The task is to bring the volume per atom of MgZn2CdS4 (P3m1) to 21.10 Å³, within 0.03 Å³, by changing the strain along [0001] under uniaxial stress. Each run is a PBEsol calculation in Quantum ESPRESSO 7.5. The choice is limited to -3, -1.5, 0, +1.5 and +3 %. A run at a setting in between is not possible.

At 0 %, the first run gives 21.36 Å³.

So far the result is too high. Because stretching a crystal usually gives it more volume, the next setting is −3 %. It gives 21.09 Å³. This is close enough to 21.10 Å³. The search ends after two runs.